### Which biaxial strain in the (0001) plane brings PtSe2 (CdI2 type) to the set density

The question is at which biaxial strain in the (0001) plane the density of PtSe2 (CdI2 type) comes to 9.80 g/cm³, within 0.02 g/cm³. It is settled by PBE+D3(BJ) calculations run in GPAW 26.7.0. Runs are possible only at -1.2, 0, +1.2 and +2.4 %.

First run at 0 % gives 9.90 g/cm³. Stretching a crystal usually lowers its density. With the current value too high, that points to +2.4 %, which gives 9.74 g/cm³. Following a straight line through the last two runs, about +1.5 % should hit the target. At +1.2 %, the nearest setting available, the result is 9.83 g/cm³. The target of 9.80 g/cm³ is bracketed by +1.2 % and +2.4 %, adjacent settings whose results both fall outside the tolerance. The nearer one is +1.2 % (9.83 g/cm³). By straight-line interpolation the target would be reached at about +1.6 %.

Full run list, in order:

| strain (%) | density (g/cm³) |
|---|---|
| 0 | 9.90 |
| 2.4 | 9.74 |
| 1.2 | 9.83 |